Among 10 crystals of space group P3m1, a crystal with a minimum direct gap of 0.19 eV within 0.04 eV is sought. The minimum direct gap is calculated for one candidate at a time, with PBEsol+SOC in GPAW 26.7.0. The crystal structures had been relaxed beforehand with PBE.

Values of mean atomic mass, already known, are tabulated for the candidates below.

```
candidate  mean atomic mass (u)
AlB2SbP2                     39
ZrSiC2                       36
GaInN2                       53
YGaN2                        47
InBN2                        38
CuAgCl2                      61
Si5Ge                        36
TiSiC2                       25
ScBN2                        21
HfSiC2                       58
```

For crystals of space group P3m1, earlier results indicate that the minimum direct gap is mostly smaller where the mean atomic mass is higher. Candidates are chosen accordingly.

Calculation of the first candidate, Si5Ge, yields 1.26 eV. As the last value lies above the target, HfSiC2, with a higher mean atomic mass of 58 u, follows. It yields 1.12 eV. With the result too high, CuAgCl2 is calculated next, as its mean atomic mass of 61 u is higher. The value obtained is 0.17 eV. This crystal is therefore the one sought, and the search ends after three runs.